Which of these 8 crystals of space group Fd-3m that contain indium has a formation energy of -0.317 eV/atom? We accept anything within 0.020 eV/atom and check candidates one by one with PBEsol calculations in VASP.

Here is the mean atomic mass of each candidate, known before the search starts.

```
candidate	mean atomic mass (u)
LiIn	61
ScInN2	47
GaInAs2	84
CsIn	124
InAg	111
NaIn	69
RbIn	100
InCd	114
```

For crystals of space group Fd-3m that contain indium, earlier results suggest that a higher mean atomic mass mostly goes with a higher formation energy. That tells us which candidate to try.

We start with GaInAs2, and its formation energy comes out as -0.045 eV/atom.

The result exceeds the target. The next choice, LiIn, has a lower mean atomic mass of 61 u and gives -0.304 eV/atom.

That matches the target of -0.317 eV/atom, and we can stop after two runs.